Calculations with the unnamed plane-wave code at the PBEsol level were used to find the pressure for which the mean nearest-neighbour distance of Si4SnC5 (P3m1) lies within 0.0008 Å of 1.8822 Å. I could run the calculations only at the following settings: 0, 1.5, 3 and 6 GPa.

A first run at 3 GPa resulted in 1.8905 Å. The last result was too high, and because pressure usually brings the atoms closer together, the following run used 6 GPa. It returned 1.8825 Å. Since this value lies within the tolerance, no further runs were needed, and the search took two runs in total.